In this example, the question is which of 10 crystals of space group P2/c has an effective hole mass of 1.7 mₑ, within 0.1 mₑ. We calculate the effective hole mass for one candidate at a time, using PBEsol in VASP. Earlier calculations give the band gap of each candidate, listed in the table below.

```
candidate    band gap (eV)
TaBi2SbO8              2.4
Ca2Mg4Se3S3            2.3
Hf2SiGeO8              4.8
LuNbO4                 3.3
AlAgMo2O8              1.6
NbBiO4                 2.2
TaNbBi2O8              2.7
YTaS4                  0.9
HfSnO4                 3.3
LiGaSeS                0.9
```

Here a trend helps: among crystals of space group P2/c, a larger band gap mostly goes with a larger effective hole mass, according to earlier results. This guides which candidate to try next.

First on the list is TaBi2SbO8, which gives an effective hole mass of 1.0 mₑ. That falls short, so the next candidate is LuNbO4, with a larger band gap of 3.3 eV. Its result is 1.7 mₑ. That value is close enough to the target of 1.7 mₑ, and this crystal is the one the search was after. It took two runs.